The aim was to find the biaxial strain in the (0001) plane at which the minimum direct gap of AlGa2InO6 (R3) reached 2.72 eV, within 0.03 eV. Calculations with revTPSS in VASP were used. The calculations used structures relaxed beforehand with PBEsol. Runs were possible only at -2.4, -1.2, 0, +1.2 and +2.4 %.

The first run, at -1.2 %, gave 3.05 eV.

Since the result was too high and the direction was not yet known, a run at -2.4 % was added. It returned 3.11 eV.

The result moved away from the target. A run on the other side, at 0 %, gave 2.94 eV.

A straight line through the last two runs reached the target at about +3.1 %. The nearest available setting, +2.4 %, gave 2.47 eV.

A linear estimate from the last two runs put the target near +1.1 %. The run at +1.2 %, the closest setting available, gave 2.73 eV.

This was within the tolerance, and the search for 2.72 eV ended after five runs.